What pressure brings the lattice parameter c of In3SbP2 (I-4m2) to 17.88 Å, within 0.02 Å? This was settled by calculations with PBE+D4, using CP2K. No runs can be made at settings other than 0, 1.5, 3 and 4.5 GPa.

A first run was made at 0 GPa and gave 18.34 Å. Because the result so far was too high and pressure usually shortens the lattice parameters, 1.5 GPa was chosen next. It gave 18.18 Å. By a linear estimate through the last two runs, about 4.3 GPa would be needed. At 4.5 GPa, the nearest setting available, 17.89 Å was obtained. The tolerance is met by this value, so the search was concluded.